### Finding a target Debye temperature among crystals of space group P-3m1 that contain carbon

Which of 9 crystals of space group P-3m1 that contain carbon has a Debye temperature of 820.68 K, within 10.00 K? We calculate the Debye temperature with PBEsol in the unnamed code, one candidate at a time.

The table below lists the volume per atom of every candidate, taken from earlier calculations.

```
candidate  volume per atom (Å³)
Zr2TaC2N                  11.78
HfTi2CN2                  10.28
Ta2VC3                    10.25
Ti3C2N                     9.69
ZrTiC2                    11.33
Ta2NbC3                   10.97
Zr4Al2CN                  16.53
Ti2VC3                     9.47
TiNb2C3                   10.66
```

Earlier results for crystals of space group P-3m1 that contain carbon guide the search. In these crystals, the Debye temperature is mostly lower when the volume per atom is larger.

For Zr2TaC2N, the first candidate, the calculated Debye temperature is 651.72 K.

The value falls short, so the search moves to a smaller volume per atom. Ti2VC3, at 9.47 Å³, returns 974.73 K.

The last two points, on a straight line, place the target near a volume per atom of 10.57 Å³. We choose TiNb2C3, whose volume per atom of 10.66 Å³ comes closest, and obtain 825.97 K.

So the search ends here, with the crystal it looks for.